We have 12 crystals that contain potassium and want one with a band gap of 9.2 eV, give or take 0.2 eV. The band gap is obtained from PBE0@PBE calculations in GPAW, for one candidate after another. The crystal structures had been relaxed beforehand with a different method, PBEsol. The table below gives the known mean atomic mass of each candidate.

```
candidate         structure  mean atomic mass (u)
KLiTa2S6                 R3                    60
KNaF2                  R-3m                    25
K2TeI3Cl3               R3m                    77
CsKSI3Br3               R3m                    92
K2MgCl2F2            I4/mmm                    30
KLiH2Se2              P-4m2                    34
KBaH3      cubic perovskite                    36
CsKMgS2               P-4m2                    52
KLaHf2O6             P4/mmm                    63
KLaZnH6                P3m1                    28
KNaAl2Te4              I422                    78
KLaZr2O6             P4/mmm                    46
```

We choose with a rule drawn from earlier results for crystals that contain potassium: a higher mean atomic mass mostly means a smaller band gap.

The search begins with KLaHf2O6, which gives 6.0 eV.

To bring the value up, we pick K2MgCl2F2, whose mean atomic mass of 30 u is lower. This yields 7.1 eV.

Too low. The next candidate, KNaF2, has a lower mean atomic mass (25 u) and gives 9.2 eV.

This is the crystal we were looking for, and the search ends here.